### Determination of the share of O replaced by F at which NaCuO2 (C2/m) reaches a target lattice parameter b

The question is at which share of O replaced by F the lattice parameter b of NaCuO2 (C2/m) equals 2.841 Å, to within 0.003 Å. It is answered by PBE calculations carried out in VASP 6.6.1. Runs are available only at the following settings: 0, 8.33, 16.67 and 25 %.

Run 1, at 8.33 %: 2.801 Å. Result too low. To establish the direction, the next run is at 0 %: 2.780 Å. The last two results, joined by a straight line, put the target near 24.2 %. The run is made at 25 %, the closest available setting, and gives 2.841 Å. This meets the target within the tolerance, which concludes the search.